This search goes through 11 crystals of space group P-3m1 one at a time, calculating the effective electron mass with PBE in Quantum ESPRESSO 7.5, until one reaches 0.70 mₑ within 0.03 mₑ.

Earlier calculations give the minimum direct gap of each candidate:

| candidate | minimum direct gap (eV) |
|---|---|
| Ba2NF | 1.666 |
| CaMg2Sb2 | 1.397 |
| RbLiCu2Te2 | 0.687 |
| MgZn5O6 | 1.152 |
| Ca2PbCl6 | 4.165 |
| AlGa3Cu4O8 | 1.687 |
| CsCu3S2 | 1.831 |
| Y2O3 | 4.442 |
| Ca2PbBr6 | 3.403 |
| SrMg2Bi2 | 0.413 |
| Ca2PbF6 | 5.036 |

The choice is guided by earlier results for crystals of space group P-3m1: in these, a larger minimum direct gap usually comes with a larger effective electron mass.

The first candidate is MgZn5O6, with an effective electron mass of 0.20 mₑ. That is too low, so next is a crystal with a larger minimum direct gap: Ca2PbCl6, at 4.165 eV. It gives 0.88 mₑ. Linearly, the target should lie at a minimum direct gap of about 3.367 eV. The nearest remaining crystal is Ca2PbBr6 (3.403 eV), which gives 0.73 mₑ. This crystal matches the target of 0.70 mₑ, and the search stops.